The question is at which biaxial strain in the (001) plane the static permittivity of CaO (rock salt) reaches 19.39, within 0.30. We answer it with PBE calculations in the unnamed code. We can only run the calculation at a fixed set of settings, namely 0, +1, +2 and +3 %.

Our first setting is 0 %, and it gives 16.70. So the opening run was at the edge of the range, and it gave too low a value. There is no room to go further out, which means every remaining candidate is on one side. We take +2 % next and get 19.53. That is within the tolerance, so the search ends here, after two runs.